The question is at which pressure the mean nearest-neighbour distance of AuPdSn8 (C222) reaches 2.744 Å, within 0.004 Å. I answered it with PBEsol calculations in SIESTA. The runs are limited to 0, 2, 4 and 8 GPa.

I started at 4 GPa. That gives 2.774 Å. The current value is too high. The relevant fact here is that pressure usually brings the atoms closer together. Following it, the next setting is 8 GPa. That run gives 2.742 Å. This one is within the tolerance. The search is finished. An interpolation between the runs places exactly 2.744 Å near 7.75 GPa.